Calculations with PBEsol in VASP 6.6.1 are used to identify, among 11 crystals that contain manganese, a crystal with a formation energy of -0.5046 eV/atom, within 0.0900 eV/atom. Candidates are taken one at a time.

For each candidate, the mean nearest-neighbour distance has been determined in earlier calculations:

| candidate | structure | mean nearest-neighbour distance (Å) |
|---|---|---|
| K2MnF6 | Fm-3m | 2.05 |
| Mn2CuAsSe4 | Cm | 2.40 |
| MnCoPd6 | P4/mmm | 2.69 |
| MnAlCo2 | P4_2/mmc | 2.42 |
| Mn2WSiO7 | Cm | 1.78 |
| Mn2Fe2N | Cmmm | 1.87 |
| Mn2Cu2BiAs | P4mm | 2.59 |
| MnCo2Ni4Ru | Pmm2 | 2.47 |
| MnCoNi2 | Pmmm | 2.44 |
| MnAlCoNi | P4mm | 2.46 |
| Mn3PtN | P-4m2 | 2.06 |

Earlier results for crystals that contain manganese show that a larger mean nearest-neighbour distance mostly goes with a higher formation energy. This tendency guided the choice of candidates. Starting with Mn2WSiO7, the calculated value is -2.0722 eV/atom. The value falls short of the target. The next candidate therefore has a larger mean nearest-neighbour distance: Mn2CuAsSe4, at 2.40 Å, which gives -0.1496 eV/atom. Since the result is too high, Mn3PtN is chosen next for its smaller mean nearest-neighbour distance of 2.06 Å. Its calculated value is -0.4540 eV/atom. Its value lies within the tolerance, and it is thus the crystal sought.